Which of 10 crystals that contain vanadium has a mean nearest-neighbour distance of 2.142 Å, within 0.020 Å? We calculate the mean nearest-neighbour distance one candidate at a time with rev-vdW-DF2 in CP2K. We already have the mean atomic mass for all candidates, as listed below.

```
candidate  structure  mean atomic mass (u)
Ta2V2WC5        R-3m                  70.8
TiNbVSi6          P2                  40.0
VS2        CdI2 type                  38.4
V2TeI2O         P4mm                  83.2
V2SiGe          Pmmm                  50.6
Hf2NbVSi4       Pmmm                  76.6
TiTaVGe3        Imm2                  82.9
TaVN2            P-6                  65.0
V2PN            R-3m                  36.7
HfV4Si3       I4/mcm                  58.3
```

Earlier results give us a hint for crystals that contain vanadium. Those whose mean atomic mass is higher mostly have a mean nearest-neighbour distance that is larger, so we pick candidates with that in mind.

First up is HfV4Si3. Its mean nearest-neighbour distance is 2.470 Å.

Since the result is above the target, we pick a crystal with a lower mean atomic mass, namely V2PN (36.7 u). It gives 2.137 Å.

That meets the target of 2.142 Å, and this crystal is the one we were after.